### Tuning the formation energy of Sc2O3 (R-3) by share of Sc replaced by Ga

This memo reports a search for the share of Sc replaced by Ga at which Sc2O3 (R-3) has a formation energy of −2.6840 eV/atom, to within 0.0800 eV/atom. All runs use MACE-MPA-0 in MACE. Only the following settings can be checked: 0, 25, 50, 75 and 100 %.

Starting at 100 % yields −1.9321 eV/atom. Too high at the extreme setting means every candidate left lies on one side of it. The next run uses 75 % and returns −2.3099 eV/atom. The next setting comes from a straight line through the last two runs, which hits the target at roughly 50 %. Nearest available is 50 %, with −2.7276 eV/atom. This lies within tolerance of the target of −2.6840 eV/atom, and the search ends after three runs.

Below is the complete list of runs, kept in the order they were performed.

| share replaced (%) | formation energy (eV/atom) |
|---|---|
| 100 | −1.9321 |
| 75 | −2.3099 |
| 50 | −2.7276 |